Among 9 crystals that contain bismuth, we look for an effective electron mass of 0.355 mₑ, within 0.020 mₑ. One candidate at a time, r2SCAN calculations in GPAW give the effective electron mass. For each candidate, we already know the band gap from previous calculations. The table collects these values.

| candidate | band gap (eV) |
|---|---|
| Ba2Bi2O5 (P2_1/c) | 2.29 |
| TaSn2BiO6 (Fm-3m) | 0.46 |
| TaAl2BiO8 (P2) | 2.19 |
| TiFePbBiO6 (Imm2) | 1.52 |
| Al4Bi2SbAs (P-42m) | 0.80 |
| SrBiO3 (P2_1/c) | 0.71 |
| Na2BiSbO6 (R3) | 2.25 |
| BiCl3 (P6_3/m) | 3.43 |
| ZnCdBi4O12 (Pm) | 0.31 |

We choose candidates using a trend from earlier results for crystals that contain bismuth: where the band gap is larger, the effective electron mass is mostly larger.

We begin with Ba2Bi2O5 and obtain an effective electron mass of 0.578 mₑ. Since the value is too high, we try TiFePbBiO6, which has a smaller band gap (1.52 eV). It gives 1.468 mₑ. TiFePbBiO6 moves the result away from the target, which shows the limits of the band gap as a guide. We need a lower result, so we take TaSn2BiO6, with a smaller band gap of 0.46 eV. The calculation gives 0.321 mₑ. Too low, so we pick SrBiO3, with a larger band gap of 0.71 eV, and get 0.367 mₑ. This is the crystal we look for, and no further candidates are needed.